For HgSbSeS2 (single layer), the biaxial strain in its plane is sought at which the ionisation energy equals 5.932 eV to within 0.009 eV. The runs use PBEsol in CP2K. Calculations can be done at 0, +0.8, +1.6 and +3.2 % and at no other setting.

At 0 %, the first run gives 5.890 eV. A value that is too low at the outermost setting leaves a single direction open. The search therefore continues with +0.8 % and obtains 5.934 eV. This is within the tolerance, and the search ends.